Using CP2K 2026.2 with LDA, we calculate the Debye temperature of 8 crystals of three elements, one at a time, until one reaches 202.3 K within 20.0 K.

Earlier calculations provide the following mean nearest-neighbour distances for the candidates.

| candidate | structure | mean nearest-neighbour distance (Å) |
|---|---|---|
| ZnHgS2 | P6_3mc | 2.35 |
| B4AsN3 | P-43m | 1.67 |
| ScAl3N4 | P-43m | 1.92 |
| ZnCd2Se3 | P3m1 | 2.52 |
| CsSnAs | P6_3mc | 2.96 |
| Cd2TeSe | R3m | 2.66 |
| Si2Ge3Pb | Imm2 | 2.41 |
| Al4SbAs3 | P-43m | 2.48 |

Among crystals of three elements, a larger mean nearest-neighbour distance has mostly gone with a lower Debye temperature in earlier results. We use this to pick candidates.

1. We start with ZnHgS2, which gives 232.2 K.
2. To bring the value down, the search moves to a larger mean nearest-neighbour distance and takes Si2Ge3Pb (2.41 Å), which gives 334.6 K.
3. The result for Si2Ge3Pb moved away from the target, against the rule of thumb, so the mean nearest-neighbour distance is not all that counts. We continue the search. To bring the value down, the search moves to a larger mean nearest-neighbour distance and takes ZnCd2Se3 (2.52 Å), which gives 210.5 K.

With this result the crystal meets the target of 202.3 K, and we stop after three runs.